The aim is to find the pressure at which the mean nearest-neighbour distance of InN (wurtzite) reaches 2.145 Å, within 0.001 Å. Calculations with PBEsol in Quantum ESPRESSO answer this. The set of possible settings was limited to 0, 1.5, 3 and 4.5 GPa.

Run one is at 0 GPa, with a result of 2.152 Å. The result so far is too high. It is known that pressure usually brings the atoms closer together. The next run therefore uses 3 GPa. It gives 2.137 Å. A linear estimate from the last two points puts the target near 1.4 GPa. We run at 1.5 GPa, the closest setting available. The result is 2.145 Å. The result falls within the tolerance. In total, the search took three runs.